### Finding the biaxial strain in the (001) plane that gives Ba2Sr2RuMoO8 (Amm2) a target strain normal to the plane

Target: a strain normal to the plane of 1.520 % for Ba2Sr2RuMoO8 (Amm2), within 0.200 %. Setting varied: biaxial strain in the (001) plane. Each run is calculated with SevenNet-l3i5 in SevenNet 0.13.0. The workflow accepts -2, -1, +1 and +2 % as settings and no others.

A first calculation at -1 % gives 0.760 %. The current value is too low. Since a crystal that is stretched in a plane usually gets thinner across it, the next run uses -2 %, which gives 1.554 %. The result matches the target 1.520 % within the tolerance, so no further runs are needed.